The volume per atom of SnSb (rock salt) depends on the pressure. We look for the pressure at which it equals 27.9 Å³, within 0.1 Å³. All runs use PBEsol in the unnamed plane-wave code. Only the settings -2, -1, 0, 0.3, 0.7, 1.5, 3, 5, 7.5 and 10 GPa are available for the calculations.

Start with a run at 0 GPa. This gives 28.2 Å³.
We have a value that is too high. It is known that pressure lowers the volume per atom. That points the search toward 0.3 GPa. With 0.3 GPa we obtain 28.1 Å³.
We draw a straight line through the last two results. It meets the target near 0.90 GPa. We run at 0.7 GPa, the closest setting, and get 27.9 Å³.
The result agrees with the target 27.9 Å³ within the tolerance. We stop after three runs.